Searching among crystals of space group Cmc2_1 that contain phosphorus for a chosen formation energy

Among 9 crystals of space group Cmc2_1 that contain phosphorus, the aim is to find one with a formation energy of -0.4032 eV/atom, within 0.0200 eV/atom. The formation energy is calculated with PBE in VASP 6.6.1, one candidate at a time. Earlier calculations give the mean nearest-neighbour distance of each candidate. The values are listed below.

| candidate | mean nearest-neighbour distance (Å) |
|---|---|
| Al3As2P | 2.42 |
| GaIn2P3 | 2.45 |
| WP2 | 2.28 |
| Al3GaP2N2 | 2.05 |
| Al3PN2 | 1.99 |
| MoAsP | 2.37 |
| Si2P2O | 1.90 |
| Ga3PN2 | 2.05 |
| Ga2InP3 | 2.41 |

For crystals of space group Cmc2_1 that contain phosphorus, those with a larger mean nearest-neighbour distance have mostly shown a higher formation energy in earlier results. The choice of the next candidate follows this pattern. For the first candidate, Ga2InP3, the formation energy is -0.3450 eV/atom. Since the result is too high, a candidate with a smaller mean nearest-neighbour distance is chosen. MoAsP has a mean nearest-neighbour distance of 2.37 Å and gives -0.4067 eV/atom. This crystal is therefore the one sought, and the search ends.